The question is which strain along [001] under uniaxial stress gives V3Ni2 (I4/mmm) a density of 7.570 g/cm³, allowing a deviation of 0.005 g/cm³. I answer it with VASP, at the PBEsol level. Only the settings -1, 0, +1 and +2 % are open to calculation.

At +1 % the result is 7.607 g/cm³.
With the value too high at this point, I use the fact that stretching a crystal usually lowers its density. Accordingly I run +2 % next, which gives 7.573 g/cm³.
The result falls inside the tolerance, and I stop the search at this point.